This brief seeks the biaxial strain in the (0001) plane that brings the mean nearest-neighbour distance of ZrHfCN (R3m) to 2.254 Å within 0.001 Å, using PBEsol in VASP. Only the following settings can be calculated: -2.4, -1.6, -0.8 and 0 %.

First run: 2.281 Å at 0 %. Current value: too high. As stretching a crystal usually moves its atoms apart, the search turns to -1.6 %, which returns 2.263 Å.

A linear estimate from the last two runs puts the target near -2.40 %. The closest setting available, -2.4 %, gives 2.255 Å. The search ends at -2.4 %: 2.255 Å, within tolerance, after three runs.

All runs described above are listed below in the order in which they were carried out.

```
strain (%)  mean nearest-neighbour distance (Å)
0                                         2.281
-1.6                                      2.263
-2.4                                      2.255
```